Target: strain normal to the plane of W3MoO12 (I4mm) equal to -1.440 % within 0.200 %, varying biaxial strain in the (110) plane. Method r2SCAN, code VASP. There are no runs outside -2, -1, +1 and +2 %, so intermediate settings cannot be checked.

A first run at -2 % yields 1.699 %. Current result: too high. A crystal that is stretched in a plane usually gets thinner across it, so the correction points one way, and +1 % is the next run. It gives -0.779 %. Fitting a line through the last two results puts the target near +1.8 %. I ran the nearest setting, +2 %: -1.525 %. The target was -1.440 %, and this result is within the tolerance, which ends the search.